Among 11 crystals that contain chlorine, the one with a band gap of 3.9 eV, within 0.1 eV, is sought. Candidates are calculated one after another with LDA, using FLEUR. These calculations used structures relaxed in advance with r2SCAN+D3(BJ). The following table gives the known mean atomic mass of every candidate.

```
candidate,structure,mean atomic mass (u)
Bi2S2ICl,Pmn2_1,107.40
Rb2CaH2Cl2,P4/mmm,40.56
YCl,R-3m,62.18
CdCl2,R-3m,61.10
Cd3Br4Cl2,P-1,80.86
Y2Bi2PCl,P3m1,110.37
Na2La2AsCl5,I4/mmm,57.60
HgCl,I4/mmm,118.02
BiClO,P4/nmm,86.81
MgZnCl4,P-4m2,38.58
HgCl,rock salt,118.02
```

Previous results for crystals that contain chlorine show mean atomic mass and band gap varying in opposite directions in most cases, those with a higher mean atomic mass having a smaller band gap. This was used to direct the search.

CdCl2 is calculated first and gives 3.1 eV. This result is too low, so a crystal with a lower mean atomic mass is taken next: Rb2CaH2Cl2, with 40.56 u. It gives 3.4 eV. The value falls short of the target. The next candidate therefore has a lower mean atomic mass: MgZnCl4, at 38.58 u, which gives 3.9 eV. This crystal is therefore the one sought.